Which biaxial strain in the (0001) plane brings the volume per atom of Sn5Se4S (R-3m) to 24.872 Å³, within 0.020 Å³? Calculations with LDA, done in CP2K, settle this. Only the settings -1, -0.5, 0, +0.5 and +1 % can be computed.

At 0 %, the first run gives 25.114 Å³. Result so far: too high. From physics, stretching a crystal usually gives it more volume. The search therefore continues with -0.5 %, which gives 24.988 Å³. A straight line through the last two runs reaches the target at about -0.96 %. The nearest available setting is -1 %. It gives 24.864 Å³. This is within the tolerance. The search ends.